The question considered here is which share of Al replaced by Ga brings the band gap of AlBN2 (P3m1) to 3.3 eV, to within 0.1 eV. It is answered by calculations in VASP with PBEsol. Runs were possible at 0, 33.3, 66.7 and 100 % only, and the discussion below is confined to these settings.

As a starting point, the calculation at 0 % gives 4.0 eV. With the initial run placed at the end of the range and its result lying above the target, every remaining candidate setting lies on a single side. Of these, 66.7 % is taken next, and it gives 3.7 eV. Proceeding in the same direction, as the last step was insufficient, the next run at 100 % yields 3.3 eV. At 100 %, the calculation gives 3.3 eV, which satisfies the target of 3.3 eV. In total, three runs were required.